Runs with PET-OMAD-S in UPET are made on 10 crystals of three elements, one candidate at a time, to find one with a maximum zone-centre phonon frequency without LO shift of 572 cm⁻¹ to within 20 cm⁻¹.

Known values of mean atomic mass for all candidates:

\begin{tabular}{lrr}
\hline
candidate & structure & mean atomic mass (u) \\
\hline
LiMg2Pt & Heusler & 63 \\
ScInN2 & P3m1 & 47 \\
MgZn4S5 & R3m & 45 \\
SrSiAs & R3 & 64 \\
VAlC2 & P3m1 & 25 \\
Zr2TiC3 & I4/mmm & 44 \\
Mg2ZnSn2 & P2/c & 70 \\
Ta3WS8 & Cmmm & 82 \\
CdSnP2 & R3m & 73 \\
TiTaAl2 & I4/mmm & 71 \\
\hline
\end{tabular}

Among crystals of three elements, a higher mean atomic mass has mostly gone with a lower maximum zone-centre phonon frequency without LO shift in earlier results. The search uses this as a guide.

1. The calculation for Mg2ZnSn2, the first candidate, gives 220 cm⁻¹.
2. Since that is too low, VAlC2 is run next for its lower mean atomic mass (25 u). It gives 729 cm⁻¹.
3. The last two results, joined by a straight line, point to a mean atomic mass of about 39 u. Running Zr2TiC3 (44 u), the nearest remaining, gives 692 cm⁻¹.
4. As the result is above the target, the next candidate should have a higher mean atomic mass. LiMg2Pt, at 63 u, comes out at 358 cm⁻¹.
5. By a linear estimate the target sits at a mean atomic mass of about 51 u, so the next candidate is ScInN2, with 47 u, the nearest of those left. Result: 574 cm⁻¹.

That matches the target of 572 cm⁻¹. Search closed after five runs.